Finding the biaxial strain in the (001) plane that gives Al5Co4Ni (P4/m) the wanted mean nearest-neighbour distance

Calculations with SevenNet 0.13.0 at the SevenNet-0 level are employed to determine the biaxial strain in the (001) plane at which the mean nearest-neighbour distance of Al5Co4Ni (P4/m) equals 2.4591 Å within 0.0004 Å. Calculations are available only at -3.6, -2.4, -1.2 and 0 %, so the answer has to be drawn from these settings.

Starting at 0 %, one obtains 2.4673 Å. The result so far was too high, and since stretching a crystal usually moves its atoms apart, the next run used −1.2 %, which gave 2.4626 Å. A straight line through the last two runs reaches the target at about −2.1 %, and the nearest available setting, −2.4 %, gives 2.4602 Å.

The last step went in the right direction but not far enough, so the next run is made further on, at −3.6 %, giving 2.4590 Å. This lies within the tolerance, and the search ended there. Interpolated between the runs, the setting for a value of precisely 2.4591 Å is about −3.50 %.